### Finding the pressure at which InAlN2 (Pmn2_1) reaches a target minimum direct gap

The exercise asked at which pressure the minimum direct gap of InAlN2 (Pmn2_1) reached 1.07 eV, within 0.01 eV. Calculations with PBE in VASP were used to answer it. Runs could be carried out only at 0, 1.5, 3, 4.5 and 6 GPa, so the search was restricted to these settings.

A first run was made at 0 GPa. It gave 0.98 eV. With the first run at the end of the available range and its result too low, every remaining candidate lay on one side. We took 1.5 GPa next and obtained 1.02 eV. A straight line through the last two runs reached the target at about 3.4 GPa. The nearest available setting was 3 GPa, which gave 1.05 eV. Treating the last two results as lying on a straight line gave an estimate of about 4.0 GPa, so the next run was made at 4.5 GPa, yielding 1.08 eV. The result was close enough to 1.07 eV, within the tolerance, and the search stopped here.

All runs from this exercise are collected in the following table in the order in which they were made.

```
pressure (GPa)  minimum direct gap (eV)
0                                  0.98
1.5                                1.02
3                                  1.05
4.5                                1.08
```